# Finding the biaxial strain in the (111) plane at which ZnO (zinc blende) attains a chosen mean nearest-neighbour distance

The aim here is to find at which biaxial strain in the (111) plane the mean nearest-neighbour distance of ZnO (zinc blende) comes to 1.988 Å, within 0.001 Å. I answer this with PBEsol calculations in VASP 6.6.1. Calculations can be carried out only at the following settings: 0, +1.5, +3 and +4.5 %.

The initial calculation at 0 % resulted in 1.974 Å. The value obtained so far was too low. Since stretching a crystal usually moves its atoms apart, I chose +1.5 % as the next setting, which gave 1.982 Å. A straight line through the last two runs reaches the target at about +2.6 %. The nearest available setting is +3 %, which gave 1.988 Å. This lies within the tolerance around the target of 1.988 Å, so I ended the search after three runs.